Biaxial strain in the (0001) plane and the band gap of AlBPN (P-6m2)

At which biaxial strain in the (0001) plane does the band gap of AlBPN (P-6m2) come to 0.506 eV, within a tolerance of 0.005 eV? This is established through calculations with RPBE+D3(BJ) using PySCF. The calculations rest on crystal structures obtained beforehand by relaxation with PBE+D3(BJ). Calculations can be performed only at the following settings: -0.75, 0, +0.75 and +1.5 %.

The starting point is 0 %, which gives 0.541 eV.

As the value is too high and the direction of change is not yet known, a second run at +1.5 % is performed, with a result of 0.475 eV.

The last two runs, joined by a straight line, indicate the target at roughly +0.80 %. The closest setting that can be used is +0.75 %, where the result is 0.509 eV.

This value lies within the tolerance, and the search concludes.